Screening crystals of space group P-6m2 that contain molybdenum by density

Which of 11 crystals of space group P-6m2 that contain molybdenum has a density of 18.902 g/cm³, to within 0.500 g/cm³? The density is calculated for one candidate at a time, with PBEsol in VASP. Each candidate is listed below together with its mean atomic mass, which is known in advance.

| candidate | mean atomic mass (u) |
|---|---|
| CoRe6Mo | 159 |
| HfW2MoN4 | 87 |
| La2MoN2O2 | 62 |
| Ta2MoCN2 | 83 |
| Ta2Mo3C5 | 71 |
| Ru3Mo | 100 |
| W2MoN3 | 84 |
| Mg2MoN2F | 32 |
| WMo2C3 | 69 |
| Re3Mo | 164 |
| CrMo2SiN4 | 41 |

For crystals of space group P-6m2 that contain molybdenum, previous calculations suggest that the mean atomic mass and the density tend to rise together. We choose the next candidate on that basis. The first candidate is HfW2MoN4, whose density comes out at 14.042 g/cm³. This is too low, so the next candidate should have a higher mean atomic mass: CoRe6Mo, with 159 u. It gives 18.671 g/cm³. That is within the tolerance, so the search ends here after two runs.